For GeSb2Te2S2 (single layer), the minimum direct gap depends on the biaxial strain in its plane. This search finds the biaxial strain in its plane that gives a minimum direct gap of 0.975 eV, within 0.006 eV. The calculations are done with r2SCAN in the unnamed code. The calculations start from structures that had already been relaxed with rVV10. Only the settings -1.6, -0.8, 0, +0.8 and +1.6 % are available for runs.

The first run is at +0.8 %. It gives 1.032 eV. The value is too high. One run is not enough to know which way to go. A second run at -0.8 % provides this. It gives 1.078 eV.

The last step increased the distance to the target. The next setting, +1.6 %, lies on the other side. The calculation gives 0.979 eV. The result is close enough to the target. The search finishes after three runs.